**Choosing the pressure to tune the band gap of ZnS (P6_3mc)**

At which pressure does the band gap of ZnS (P6_3mc) reach 2.200 eV, within 0.010 eV? Calculations with PBE in the unnamed code answer this. Runs are available only at 0, 1.5, 3 and 4.5 GPa.

First result: 2.027 eV, at 0 GPa.

Since the first run was already at an end of the range and came out too low, all remaining settings lie on one side. 1.5 GPa is next and gives 2.116 eV.

From a straight line through the last two runs, the estimate is 2.9 GPa. The run at 3 GPa, nearest to it, gives 2.199 eV.

That matches 2.200 eV within tolerance, so the search stops here, after three runs.

All runs, in the order made:

| pressure (GPa) | band gap (eV) |
|---|---|
| 0 | 2.027 |
| 1.5 | 2.116 |
| 3 | 2.199 |